The question is which of 9 crystals of space group P2/m has a maximum atomic spin moment of 0.8 μB within 0.1 μB. To answer it, we calculate the maximum atomic spin moment with r2SCAN in the unnamed plane-wave code, taking the candidates one by one. Earlier calculations provide the mean nearest-neighbour distance for each of the candidates, and we collect these values in the table that follows.

```
candidate,mean nearest-neighbour distance (Å)
TiCrMo2N4,2.0920
SrEuO2,2.5386
Hf2TiCrN4,2.1642
MnRhP4,2.2629
Ti3TaO8,1.9496
NaCr2S4,2.4529
HfTiMo2O8,2.0011
Fe3Co2Ni7,2.4668
Ti3VO8,1.9301
```

Since earlier results for crystals of space group P2/m mostly pair a larger mean nearest-neighbour distance with a larger maximum atomic spin moment, we can use the mean nearest-neighbour distance to steer the search among these candidates.

Our first choice is SrEuO2, for which we obtain 6.7 μB. Since the result is too high, Ti3VO8 comes next. Its mean nearest-neighbour distance of 1.9301 Å is smaller. The calculation gives 0.8 μB. That falls within the tolerance, so the search ends here with this crystal after two runs.